# Target mean nearest-neighbour distance for HfTiO4 (I4_1md): search over strain along [001] under uniaxial stress

The strain along [001] under uniaxial stress is sought at which HfTiO4 (I4_1md) has a mean nearest-neighbour distance of 1.9697 Å, to within 0.0008 Å. The mean nearest-neighbour distance is calculated with PBEsol using the unnamed plane-wave code. Runs can be performed at 0, +1.2, +2.4 and +3.6 %, and at no other setting.

Run 1 is made at 0 % and gives 1.9635 Å.

It is known that stretching a crystal usually moves its atoms apart. As the value was too low, the search moved to +2.4 %, and the result was 1.9761 Å.

From a straight line through the two latest runs, the target lies at about +1.2 %. The nearest setting available is +1.2 %. It gives 1.9696 Å.

This lies within the tolerance of the target value, and the search ends here.